Search over strain along [001] under uniaxial stress for TaWAs2 (Pmm2). Goal: volume per atom = 16.49 Å³ within 0.01 Å³. Runs: PBEsol, VASP 6.6.1. Runs are available only at -1.5, -1, -0.5 and 0 %.

Initial setting −0.5 %, result 16.45 Å³. The result is too low, and stretching a crystal usually gives it more volume. That points to 0 %, which was run next and gives 16.49 Å³. The result is close enough to 16.49 Å³. Search ends.